We require the pressure that brings the transverse speed of sound of SrS (rock salt) to 3.090 km/s (tolerance 0.007 km/s). Runs were made with Quantum ESPRESSO at the PBEsol level. Calculations can only be run at the following settings: 0, 2, 4, 6 and 8 GPa.

The first run, at 0 GPa, gives 3.044 km/s. Because the first setting was at the edge of the range and its value was too low, the remaining settings all lie in one direction. 2 GPa follows and returns 3.092 km/s. That is close enough to the target, and the search stops at this point. Interpolated between runs, the setting for exactly 3.090 km/s is approximately 1.92 GPa.